Our search covers 8 crystals of four elements. The target is a mean nearest-neighbour distance of 2.10 Å with a tolerance of 0.03 Å. Each step is one calculation with rSCAN in VASP. Each candidate comes with a known mean atomic mass, as listed here.

\begin{tabular}{lrr}
\hline
candidate & structure & mean atomic mass (u) \\
\hline
AlGaIn2O6 & R3 & 42.2 \\
CrFeNiPt & Pmm2 & 90.4 \\
AlBPN & Pmm2 & 20.7 \\
GeSnPb3C3 & Pmm2 & 106.1 \\
Hf2TiNbN4 & Pmn2\_1 & 69.2 \\
TaNb4C2N3 & P-6m2 & 61.9 \\
Hg5TeSeS3 & Imm2 & 130.6 \\
ZrTi2Si2Ge & Cmmm & 52.6 \\
\hline
\end{tabular}

We can make use of earlier results for crystals of four elements. In those, the mean atomic mass and the mean nearest-neighbour distance mostly rise together, so a higher mean atomic mass points to a larger mean nearest-neighbour distance.

We start the search with ZrTi2Si2Ge and obtain 2.61 Å. That is too high, so next we pick a crystal with a lower mean atomic mass: AlBPN, at 20.7 u. It gives 1.78 Å. Following the straight line through the last two results leads to a mean atomic mass near 33.0 u. The best match left is AlGaIn2O6, at 42.2 u. Its value is 1.95 Å. Let us take stock. The results so far, combined with the rule that guided our choices, say that the crystal we seek should have a mean atomic mass between 42.2 u and 52.6 u. Checking the list of untried candidates, we find none in this range. The search therefore ends without a find. For comparison, the closest value seen across three runs was 1.95 Å, for AlGaIn2O6.